Here the task was to find, among 11 crystals that contain titanium, a crystal with a Young's modulus of 240.32 GPa (tolerance 10.00 GPa). We worked through them one by one with PET-OMat-S calculations in UPET 0.3.1. From earlier calculations we already had the formation energy of each candidate, listed below.

```
candidate   structure  formation energy (eV/atom)
Ti2PN            R-3m                      -1.343
TiTa8AlC6       P-6m2                      -0.580
Ti5C2N3         P-6m2                      -0.948
TiTa3Co8         P3m1                      -0.248
ZrTi2WC4         R-3m                      -0.655
Ti4CN3          Pm-3m                      -1.576
HfTi2NbN4        P2/m                      -1.574
TiVSiGe            Cm                      -0.344
TiMoCN         P4/mmm                      -0.653
Ti2CoNiGe2     Pmn2_1                      -0.637
Ti3Co4Rh         R-3m                      -0.386
```

Earlier results for crystals that contain titanium showed that those with a higher formation energy mostly had a lower Young's modulus. We used that to guide the choice. First up was Ti5C2N3. Its Young's modulus was 262.66 GPa. Since the result was above the target, we moved to a higher formation energy and took TiMoCN (-0.653 eV/atom), which gave 322.52 GPa. TiMoCN broke the rule of thumb and moved away from the target, so more than formation energy was at play. The search went on. Since the result was above the target, we moved to a higher formation energy and took TiTa3Co8 (-0.248 eV/atom), which gave 243.65 GPa. So this crystal was the one, and the search ended.